# Solution sheet: biaxial strain in the (100) plane and the density of Ga2In3As5 (C2)

Task: find the biaxial strain in the (100) plane at which Ga2In3As5 (C2) has a density of 5.566 g/cm³, within 0.010 g/cm³. The runs use PBEsol in GPAW. The choice of setting is limited to -1.2, 0, +1.2 and +2.4 %.

We begin at 0 % and get 5.498 g/cm³.
So far the value is too low. Since stretching a crystal usually lowers its density, we move to -1.2 %. The result is 5.569 g/cm³.
5.569 g/cm³ at -1.2 % meets the target. Done after two runs.
Between the runs, the value would be exactly 5.566 g/cm³ at about -1.15 %.